Biaxial strain in the (0001) plane needed to reach a target in-plane stress in GaGe2SbTe5 (P3m1)

For GaGe2SbTe5 (P3m1), the question is which biaxial strain in the (0001) plane gives an in-plane stress of −1.5 GPa, within 0.1 GPa. Calculations with PBE+rVV10L, run in VASP 6.6.1, are used to answer it. The data set covers the settings -2, -1, +1 and +2 % and no others.

At +2 %, the starting point, the result is 1.2 GPa.
Because more stretching needs more tensile stress, a result that is too high tells us which side to search on. The next run uses +1 % and gives 0.6 GPa.
From the last two runs, a linear estimate places the target at roughly −2.5 %. The next run is at −2 %, the closest available setting, and yields −1.5 GPa.
Since this lies within the tolerance, the search is finished.